At which number of layers does the band gap of ZrSeS (P-3m1) reach 0.144 eV within 0.040 eV? Determined by calculations with PBE in FLEUR. The structures used had been relaxed with PBE+D3(BJ). Runs are possible only at 1, 2, 3 and 4 layers.

At 3 layers the value is 0.289 eV.
The value is too high, and the direction is not yet known. A second run at 4 layers gives 0.161 eV.
The search is complete after two runs, as this result lies within tolerance.